Which of these 11 crystals of four elements has a volume per atom of 24.795 Å³, within 0.700 Å³? The volume per atom is calculated with r2SCAN+rVV10+SOC in the unnamed code, one candidate at a time.

The mean atomic mass of each candidate is already known and listed below.

| candidate | structure | mean atomic mass (u) |
|---|---|---|
| Mg2GaAuS4 | I-42m | 55.44 |
| Ga2Cu2Te3S | C2 | 85.17 |
| MgBeSi2As4 | I-4 | 48.65 |
| NbWMo2S8 | P-6m2 | 60.43 |
| CaCdPF | P4/nmm | 50.62 |
| GeBi2Te2S2 | Imm2 | 115.70 |
| YSc2Al2N5 | Imm2 | 30.28 |
| In2GeSb2Te7 | P3m1 | 119.92 |
| YSc2In2N5 | Imm2 | 47.85 |
| LiMg2GaS4 | I-42m | 31.69 |
| BiSbTe2S | R3m | 123.60 |

Earlier results for crystals of four elements show that those with a higher mean atomic mass mostly have a larger volume per atom, which helps guide the choice.

The first crystal calculated is LiMg2GaS4. Its volume per atom is 21.228 Å³. That is too low, so the next candidate has a higher mean atomic mass: MgBeSi2As4, with 48.65 u. It gives 20.986 Å³. MgBeSi2As4 breaks the rule of thumb, moving away from the target. So the mean atomic mass is only a rough guide, and the search goes on from here. To bring the value up, a crystal with a higher mean atomic mass is needed. NbWMo2S8, with a mean atomic mass of 60.43 u, gives 18.425 Å³. With NbWMo2S8, the result went the wrong way. The mean atomic mass alone does not decide the outcome, and the search carries on. To bring the value up, a crystal with a higher mean atomic mass is needed. Ga2Cu2Te3S, with a mean atomic mass of 85.17 u, gives 24.557 Å³. That matches 24.795 Å³ within the tolerance, so this crystal is the one sought, found after four runs.